To find the share of As replaced by P at which AlInAs2 (P-4m2) had a lattice parameter a of 4.12 Å, within 0.01 Å, a series of MACE-MPA-0 calculations was run in MACE 0.3.16. Only the settings 0, 25, 50, 75 and 100 % were available for the runs.

The first run, at 75 %, gave 4.08 Å.

The value lay below the target, but one run did not indicate the direction of change. A second run at 100 % gave 4.05 Å.

A linear estimate from the last two runs put the target at about 42 %, so the next run was made at the nearest available setting, 50 %. It gave 4.12 Å.

This met the target within the tolerance, which concluded the search.